Electron affinity of sheets that contain sulfur: search for a target value

Which of 10 sheets that contain sulfur has an electron affinity of 4.265 eV, within 0.050 eV? The electron affinity is calculated with LDA in SIESTA, one candidate at a time. Geometries were taken from a prior relaxation with PBE+D3(BJ).

The table lists the band gap of each candidate from earlier calculations.

| candidate | form | band gap (eV) |
|---|---|---|
| Hf2TiSnS8 | single layer | 0.5 |
| NbS2Cl2 | 2 layers | 1.4 |
| InS | 3 layers | 1.0 |
| ZrHf4S10 | single layer | 1.0 |
| ZrSnSe3S | single layer | 0.7 |
| Bi2S2O | single layer | 0.9 |
| Mo3Se2S4 | single layer | 1.7 |
| SnS2 | single layer | 1.4 |
| GaS | 4 layers | 1.6 |
| WMoS4 | single layer | 1.8 |

The choice among sheets that contain sulfur is guided by earlier results. Within sheets that contain sulfur, a larger band gap mostly comes with a smaller electron affinity. GaS comes first and gives an electron affinity of 4.091 eV. The target lies above this value, so NbS2Cl2, at a smaller band gap of 1.4 eV, is calculated next: 4.279 eV. This is the crystal that was looked for, and the search ends.